Which of 10 crystals of space group I-4m2 has a minimum direct gap of 0.70 eV, within 0.08 eV? The minimum direct gap is calculated with rev-vdW-DF2 in CP2K, one candidate at a time. Previously calculated volume per atom per candidate:

```
candidate  volume per atom (Å³)
ZnPb2Te3                  41.14
Mg2CdS3                   24.26
AlB2PN2                    9.46
ZnCd2Te3                  34.00
Ga2InP3                   22.58
ZrHfS4                    22.92
Al3AsP2                   21.57
Zn2CdS3                   21.86
TiGeO4                    11.35
ZrHfO4                    14.22
```

Within crystals of space group I-4m2, earlier results suggest that a larger volume per atom mostly means a smaller minimum direct gap. Candidates picked with that in mind.

For ZrHfO4, taken first, the calculated minimum direct gap is 4.26 eV.

Too high, so next a crystal with a larger volume per atom: ZnPb2Te3 (volume per atom 41.14 Å³), which gives 0.75 eV.

This crystal meets the target of 0.70 eV. Search ended after two runs.